At what pressure does the lattice parameter c of LaAsO4 (I4_1/amd) come to 6.338 Å, within 0.007 Å? Calculations with LDA in the unnamed plane-wave code provide the answer. Only a fixed set of settings could be run, namely 0, 4, 8, 12 and 16 GPa.

A first run at 0 GPa resulted in 6.490 Å. The last result was too high, and because pressure usually shortens the lattice parameters, the following run used 8 GPa. It returned 6.414 Å. A linear estimate from the last two results puts the target near 16.0 GPa. I used the closest available setting, 16 GPa, which gave 6.341 Å. This falls within the tolerance, and the search was complete.